Target: a volume per atom of 27.939 Å³ within 0.040 Å³ for Al2In4SbAs5 (Cm). Variable: biaxial strain in the (001) plane. Calculations: r2SCAN, VASP 6.6.1. Restriction: the setting is limited to -1.5, -0.75, 0, +0.75 and +1.5 %.

Run 1 (0 %): 27.524 Å³. It is known that stretching a crystal usually gives it more volume. With the value too low, the search moves to +0.75 %, which gives 27.734 Å³.

The linear estimate is about +1.48 %, and the nearest setting available is +1.5 %. It gives 27.942 Å³. This is close enough to the target, and the search ends here after three runs.

The runs, in order of execution:

<table>
<tr><th>strain (%)</th><th>volume per atom (Å³)</th></tr>
<tr><td>0</td><td>27.524</td></tr>
<tr><td>0.75</td><td>27.734</td></tr>
<tr><td>1.5</td><td>27.942</td></tr>
</table>